To find a crystal among 9 films with (100) faces whose minimum direct gap equals 0.818 eV within 0.100 eV, we calculated the minimum direct gap candidate by candidate using PBEsol in VASP.

For each candidate, the mean nearest-neighbour distance obtained in earlier calculations is given in the table below.

```
candidate         crystal structure                     film  mean nearest-neighbour distance (Å)
ZrHfO4(100)                    Pmmn                    7.1 Å                               2.0060
MgSiO3(100)                       –  10 Å, Si at the surface                               1.7736
Al2InSb3(100)                 I-4m2                    8.9 Å                               2.6920
AlGaInBiSb4(100)                I-4                    6.4 Å                               2.7034
TiO2(100)                      C2/m                   11.7 Å                               1.8401
PbTe(100)                 NiAs type                    4.5 Å                               3.0181
Zn3TeSeS(100)                  Imm2                    8.1 Å                               2.3771
In2SeS(100)                  Pmn2_1                    6.0 Å                               2.4960
ZrSeO(100)                   P4/nmm                    7.3 Å                               2.3264
```

Among films with (100) faces, earlier results indicate that a larger mean nearest-neighbour distance is mostly accompanied by a smaller minimum direct gap. This relation was used to select the next candidate.

We began with ZrSeO(100), for which the calculation yields 1.132 eV. As the value lies above the target, the search continued with In2SeS(100), which has a larger mean nearest-neighbour distance of 2.4960 Å and gives 0.750 eV. In2SeS(100) meets the target with 0.750 eV, after two runs in total.